PET-MAD-S 1.6 calculations in UPET 0.3.1 locate the biaxial strain in the (11-20) plane that gives Zr5Al2C3 (R-3m) an in-plane stress of 4.669 GPa, within 0.400 GPa. The setup permits calculations at -1.6, -0.8, +0.8 and +1.6 % and at no other settings.

A first calculation at -0.8 % returns -2.304 GPa. The current result is too low, and more stretching needs more tensile stress. The search therefore tries +0.8 % next and obtains 2.267 GPa. A straight line through the last two runs reaches the target at about +1.64 %. The nearest available setting is +1.6 %, which gives 4.445 GPa. That meets the target of 4.669 GPa within the tolerance, and the search stops.